At what pressure does the volume per atom of HgPbS2 (R-3m) come to 20.577 Å³, within 0.100 Å³? Calculations with PET-OMAD-S in UPET 0.3.1 provide the answer. I could run the calculations only at the following settings: 0, 2, 4, 6 and 8 GPa.

I began at 0 GPa, which gave 22.756 Å³.
It is known that pressure lowers the volume per atom. Because the current value was too high, this pointed to 4 GPa as the next setting, and the run there gave 21.532 Å³.
According to a linear estimate, the target lies at about 7.1 GPa. The run at 8 GPa, as close to this as the settings allow, gave 20.590 Å³.
Since this value lies within the tolerance, no further runs were needed, and the search took three runs in total.